Which biaxial strain in the (001) plane brings the strain normal to the plane of Mo5B6 (Cmmm) to 1.137 % within 0.300 %? PBEsol runs in the unnamed plane-wave code decide it. Settings other than -3, -1.5, +1.5 and +3 % cannot be run.

First run at +1.5 %: -1.059 %.

The value is too low. Since a crystal that is stretched in a plane usually gets thinner across it, the next setting is -1.5 %, which gives 1.334 %.

Done: -1.5 % gives 1.334 %, close enough to 1.137 %, in two runs.